### Tuning the maximum zone-centre phonon frequency without LO shift of ZrO2 (P4_2/nmc) by varying the strain along [110] under uniaxial stress

In this example, the strain along [110] under uniaxial stress is sought at which the maximum zone-centre phonon frequency without LO shift of ZrO2 (P4_2/nmc) reaches 625 cm⁻¹, within 1 cm⁻¹. The question is answered by calculations with PBE in VASP. For this question, the settings at which runs can be carried out are -0.5, 0, +0.5 and +1 %, and no others.

The search is started at +0.5 %, where 617 cm⁻¹ is obtained.

Since the value is too low and the right direction is not yet known, a second run is made at +1 %. This gives 614 cm⁻¹.

A linear estimate from the last two runs puts the target at about -0.83 %. Since the nearest setting that can be used is -0.5 %, the next run is made there. It gives 625 cm⁻¹.

This is within the tolerance, so the search is complete.